For Cs2SnI6 (Fm-3m), we vary the share of I replaced by Cl until the volume per atom matches 36.7 Å³ to within 0.7 Å³, calculated with PBE in GPAW. Runs can be carried out only at 0, 33.3, 50, 83.3 and 100 %, with no intermediate settings.

At 0 %, the initial calculation yields 48.5 Å³. The opening run at the edge of the range produced a value that is too high. With one side excluded, the search continues at 33.3 %, which yields 44.6 Å³. The result moved toward the target without reaching it. A run further on, at 50 %, returns 42.4 Å³. Linear estimation from the two latest runs gives about 93 %. The nearest available setting is 100 %, which returns 34.1 Å³. The last two results, joined by a straight line, meet the target at roughly 84 %. At 83.3 %, the nearest setting, the calculation yields 37.0 Å³. This value falls inside the tolerance, which concludes the search.

All runs described above are listed below in the order performed.

\begin{tabular}{lr}
\hline
share replaced (\%) & volume per atom (Å³) \\
\hline
0 & 48.5 \\
33.3 & 44.6 \\
50 & 42.4 \\
100 & 34.1 \\
83.3 & 37.0 \\
\hline
\end{tabular}